## Finding the share of As replaced by P that gives ZnInAsTe (R3m) the wanted lattice parameter c

The aim was to find the share of As replaced by P at which ZnInAsTe (R3m) has a lattice parameter c of 7.463 Å, to within 0.006 Å, using HISS calculations in the unnamed code. Calculations are available only at 0, 33.3, 66.7 and 100 %, so the answer is limited to these settings.

A first calculation at 100 % yields 7.351 Å. With the first run at an extreme setting giving too low a value, there was only one way to go, and 33.3 % was run next, giving 7.426 Å. A straight line through the last two runs reaches the target at about 0 %. The nearest available setting is 0 %, which gives 7.466 Å. This lies within the tolerance around the target of 7.463 Å, so the search ends after three runs.